I looked for a crystal among 9 crystals of two elements with a minimum direct gap of 4.765 eV, within 0.100 eV, calculating the minimum direct gap for one candidate at a time with PBE+D3 in PySCF. The structures used here are those obtained from an earlier relaxation with r2SCAN. I used the already known mean atomic masses of the candidates, collected in the following table.

| candidate | mean atomic mass (u) |
|---|---|
| NaF (rock salt) | 20.99 |
| AlP (wurtzite) | 28.98 |
| InP (zinc blende) | 72.90 |
| BP (zinc blende) | 20.89 |
| GaP (zinc blende) | 50.35 |
| AlP (zinc blende) | 28.98 |
| Ag2S (Cmcm) | 82.60 |
| MgO (rock salt) | 20.15 |
| SrS (rock salt) | 59.84 |

Among crystals of two elements, a higher mean atomic mass has mostly gone with a smaller minimum direct gap in earlier results, and I chose candidates accordingly.

Starting with AlP (zinc blende), I obtain 3.245 eV. The value is below the target. Moving to a lower mean atomic mass, I calculated MgO, whose mean atomic mass is 20.15 u, and found 4.727 eV. This crystal is therefore the one I was looking for.